Sought among 9 crystals of two elements: a transverse speed of sound of 2.190 km/s, within 0.050 km/s. Candidates are calculated one at a time with AM05 in Quantum ESPRESSO 7.5.

Known volumes per atom of the candidates, taken from earlier calculations, are listed below.

| candidate | volume per atom (Å³) |
|---|---|
| SrO (rock salt) | 16.931 |
| CdO (rock salt) | 13.106 |
| WO3 (ReO3 type) | 13.856 |
| InAs (zinc blende) | 28.430 |
| ScSe (rock salt) | 19.656 |
| InP (zinc blende) | 25.621 |
| SrO (P6_3/mmc) | 20.110 |
| ScSb (rock salt) | 24.430 |
| SnTe (rock salt) | 31.253 |

Among crystals of two elements, those with a larger volume per atom have mostly had a lower transverse speed of sound in earlier results, which guides the search.

Starting with ScSe: transverse speed of sound 2.863 km/s. Above the target, so a larger volume per atom is tried next. InP, at 25.621 Å³, gives 2.631 km/s. The result is too high, which points to a larger volume per atom. The next candidate is therefore InAs, with a volume per atom of 28.430 Å³, and it gives 2.214 km/s. Match found after three runs: this crystal meets 2.190 km/s within tolerance.